# Finding the biaxial strain in its plane that gives GeS (single layer) a chosen maximum zone-centre phonon frequency without LO shift

At which biaxial strain in its plane does the maximum zone-centre phonon frequency without LO shift of GeS (single layer) come to 328 cm⁻¹, within 1 cm⁻¹? The following runs with PBE in GPAW settle this. Runs are limited to -2, -1, 0, +1 and +2 %, and no other setting can be chosen.

The first run, at 0 %, gives 334 cm⁻¹. The result lies above the target. A second run at +1 % is needed to find the direction, and it gives 337 cm⁻¹. A linear estimate based on the last two runs points to about −2.0 %. At −2 %, the closest setting available, we obtain 328 cm⁻¹. This meets the target within the tolerance, and the search is complete after three runs.